### Finding a crystal with a given minimum direct gap among crystals of three elements

The question here is which of 9 crystals of three elements has a minimum direct gap of 1.47 eV, within 0.20 eV. The minimum direct gap is calculated with HSE06 in the unnamed code, one candidate at a time.

Earlier calculations provide the mean nearest-neighbour distance for all candidates. They are collected here.

```
candidate   structure  mean nearest-neighbour distance (Å)
Ba2SnO4        I4/mmm                               2.2289
LaAgO2           R-3m                               2.1421
ZnGeO3            R-3                               1.8939
InPF6             R-3                               1.8005
Al5InSb6         C222                               2.6838
NiPbO2           Cmcm                               1.9465
Zn2HgTe3   I2_12_12_1                               2.7275
CdSn4Se5         I4/m                               2.8733
ScCuSe2         I-42d                               2.4976
```

The choice is guided by what earlier results show for crystals of three elements: where the mean nearest-neighbour distance is larger, the minimum direct gap is mostly smaller.

1. The search begins with ScCuSe2, and the result is 2.40 eV.
2. The result lies above the target, so the search moves to a larger mean nearest-neighbour distance. Al5InSb6, at 2.6838 Å, gives 1.77 eV.
3. From a linear estimate based on the last two results, the target should lie at a mean nearest-neighbour distance of roughly 2.7725 Å. We take Zn2HgTe3, whose mean nearest-neighbour distance of 2.7275 Å is nearest, and get 0.62 eV.

The search ends here without a match. Judging by the results so far and the rule that guided the search, the crystal we are looking for should have a mean nearest-neighbour distance between 2.6838 Å and 2.7275 Å, but none of the candidates not yet computed falls in that range. The closest result came from Al5InSb6, at 1.77 eV.